The aim is to locate the biaxial strain in its plane for which the ionisation energy of GeSe (single layer) comes to 4.68 eV within 0.02 eV, using PBE in CP2K. Keep in mind that the available settings are limited to -1, 0, +1 and +2 %.

At 0 %, the first result is 4.53 eV. The value is below the target. With only one run there is no way to know which direction helps, so a second calculation at +2 % follows and yields 4.82 eV. Following a linear estimate based on the last two runs, the target lies near +1.0 %. The nearest available choice, +1 %, gives 4.68 eV. That is within the tolerance of the target, so the search stops here.